TiSi2GeO8 (P3m1): choosing the pressure to reach a given lattice parameter c

This section determines the pressure at which TiSi2GeO8 (P3m1) has a lattice parameter c of 8.9883 Å, to within 0.0100 Å, using LDA calculations in SIESTA. Only a fixed set of settings could be run, namely 0, 5, 10, 15 and 20 GPa.

My first calculation was made at 0 GPa and gave 9.1779 Å. The last result was too high, and because pressure usually shortens the lattice parameters, the following run used 10 GPa. It returned 9.0542 Å.

A linear estimate from the last two results puts the target near 15.3 GPa. I used the closest available setting, 15 GPa, which gave 9.0136 Å. A straight line through the last two runs reaches the target at about 18.1 GPa. The nearest available setting is 20 GPa, and it gave 8.9867 Å. With this value inside the tolerance, I ended the search, having made four runs.

The table below collects each of these runs in chronological order.

| pressure (GPa) | c (Å) |
|---|---|
| 0 | 9.1779 |
| 10 | 9.0542 |
| 15 | 9.0136 |
| 20 | 8.9867 |